### Ge2TeSe (Pmc2_1): finding the number of layers that gives a wanted mean nearest-neighbour distance

We looked for the number of layers at which the mean nearest-neighbour distance of Ge2TeSe (Pmc2_1) comes to 2.674 Å, allowing a tolerance of 0.003 Å. Each run used rev-vdW-DF2 in VASP. Calculations are available only at the following settings: 1, 2, 3 and 4 layers.

Starting from 1 layer, the first result is 2.624 Å. The first run sat at one end of the available settings and its value came out too low. That leaves only the settings on one side, so the next run uses 2 layers, which gives 2.657 Å. Still short of the target, though in the right direction. A run further along, at 4 layers, yields 2.685 Å. The target lies between the results at 2 layers and 4 layers, so the next run is at 3 layers, between the two. It gives 2.676 Å. At 3 layers the result is 2.676 Å, close enough to 2.674 Å. The search took four runs.